To find the biaxial strain in the (11-20) plane that brings the minimum direct gap of LiO (P6_3/mmc) to 2.04 eV (within 0.01 eV), I ran a series of PBEsol calculations with VASP. You can't pick an arbitrary value here. Runs are possible only at -3, -1.5, 0, +1.5 and +3 %.

A first calculation at 0 % comes out at 2.12 eV. Too high, but a single run doesn't show the trend. A second run at +3 % gives 1.98 eV.

From the last two results, a straight line hits the target at roughly +1.7 %. The nearest setting, +1.5 %, gives 2.04 eV. That meets the target within the tolerance, and the search ends here.